Among 11 films that contain calcium, the one sought has an ionisation energy of 5.04 eV, allowing 0.08 eV. Its ionisation energy is obtained candidate by candidate with PBEsol in GPAW 26.7.0. The table lists the band gap for each candidate, known from earlier calculations.

| candidate | crystal structure | film | band gap (eV) |
|---|---|---|---|
| CaZn2Sb2(11-20) | P-3m1 | 4.4 Å | 1.274 |
| BaCaS2(11-20) | R-3m | 8.5 Å | 2.082 |
| SrCaSbI(110) | P4/mmm | 13.2 Å | 0.332 |
| Ca2Si2As3Br3(010) | Cm | 4.1 Å | 1.559 |
| CaYAsS(110) | P4/mmm | 11.4 Å | 0.264 |
| Ca4P2O(100) | I4/mmm | 4.5 Å | 1.115 |
| Ca2OsH6(111) | Fm-3m | 8.3 Å | 2.727 |
| CaH2(010) | Pnma | 5.3 Å | 3.159 |
| CaLi4MgSi2(11-20) | R3m | 4.5 Å | 0.155 |
| Ca2BrN(11-20) | R-3m | 5.5 Å | 0.595 |
| CaMgTe2(11-20) | P3m1 | 7.1 Å | 2.444 |

The choice is guided by earlier results for films that contain calcium: those with a larger band gap mostly have a higher ionisation energy.

1. The search opens with CaYAsS(110), whose ionisation energy comes out as 3.99 eV.
2. Since the result falls short of the target, Ca2Si2As3Br3(010) follows, its band gap being larger at 1.559 eV. The result is 5.03 eV.

That value meets the target of 5.04 eV, so this crystal is the one looked for.